### Electron affinity of films that contain antimony and selection of a candidate

Among 10 films that contain antimony, a crystal with an electron affinity of 4.504 eV ± 0.080 eV is sought. Candidates are calculated one after another using VASP at the r2SCAN+rVV10 level. Prior to these calculations, the structures had been relaxed using PBEsol.

For each candidate, the band gap has been obtained in earlier calculations. These values are listed here.

| candidate | crystal structure | film | band gap (eV) |
|---|---|---|---|
| Ga4SbAsN2(11-20) | – | 7 Å, Sb at the surface | 0.763 |
| GaInSbP(11-20) | P3m1 | 8.4 Å | 1.135 |
| Ga5Sb4As(010) | Cm | 4.3 Å | 1.224 |
| Ca2SbCl(11-20) | P3m1 | 11.4 Å | 1.514 |
| Sb4Te3Se3(110) | P-1 | 14.0 Å | 0.483 |
| K3Sb(0001) | P6_3/mmc | 21.4 Å | 0.759 |
| Ga2In2SbAsP2(11-20) | – | 8 Å, Sb at the surface | 1.508 |
| CaMg2Sb2(0001) | P-3m1 | 22.4 Å | 1.389 |
| GaInSb2(11-20) | P3m1 | 6.7 Å | 0.644 |
| Al2SbP(11-20) | R3m | 10.3 Å | 0.597 |

In earlier results for films that contain antimony, the band gap and the electron affinity mostly move in opposite directions: a larger band gap goes with a smaller electron affinity. This trend is used in selecting the next candidate. A first calculation for Ca2SbCl(11-20) gave an electron affinity of 2.619 eV. Being below the target, the result points to a smaller band gap. For K3Sb(0001) (band gap 0.759 eV), the calculation gave 1.670 eV. Against the expected trend, K3Sb(0001) moved the value further from the target. Factors other than the band gap therefore play a part, and the search goes on. As the last result is too low, Sb4Te3Se3(110), with a smaller band gap (0.483 eV), was calculated next and gave 4.505 eV. The result lies within the tolerance, and the crystal is taken as the one that was looked for.